# Finding the biaxial strain in the (001) plane that gives BAs (zinc blende) a set in-plane stress

Using GFN1-xTB in tblite, we searched for the biaxial strain in the (001) plane giving an in-plane stress of -10.5 GPa for BAs (zinc blende), to within 1.0 GPa. The available runs covered -3, -1.5, +1.5 and +3 % and no other settings.

The first run, at -1.5 %, gave -5.1 GPa.

The value was too high. Since more stretching needs more tensile stress, the next run used -3 %, which gave -11.0 GPa.

The value was within the tolerance, which ended the search.